### Screening crystals of three elements by band gap

Using GFN1-xTB in tblite 0.8.0, we calculate the band gap of candidates from a set of 9 crystals of three elements, one at a time, until one lies within 0.07 eV of 0.51 eV. We did not relax the structures with the same method. They had already been relaxed with r2SCAN. Each candidate comes with a known mean atomic mass, listed below.

| candidate | structure | mean atomic mass (u) |
|---|---|---|
| Y3Si6N11 | P4bm | 29 |
| ZrTi3S8 | C222 | 41 |
| Si2GeC | Cmm2 | 35 |
| Ti4TeS3 | P-6m2 | 52 |
| TiSi4C5 | Imm2 | 22 |
| MoSi7C8 | R3m | 24 |
| Si4SnC5 | Imm2 | 29 |
| Si7GeC8 | P3m1 | 23 |
| TaSi4C5 | Imm2 | 35 |

Within crystals of three elements, earlier results link the two properties. Crystals with a higher mean atomic mass mostly have a smaller band gap, and we pick the next candidate with this in mind.

For ZrTi3S8, the first crystal we try, the result is 0.36 eV. Since the result is too low, the next candidate should have a lower mean atomic mass. We take Si2GeC (35 u) and get 0.00 eV. The result for Si2GeC breaks the rule of thumb, a reminder that the mean atomic mass is not the only factor. The search continues. To bring the result up, we choose Y3Si6N11, whose mean atomic mass of 29 u is lower. Its result is 0.51 eV. This crystal meets the target of 0.51 eV within the tolerance, so we stop after three runs.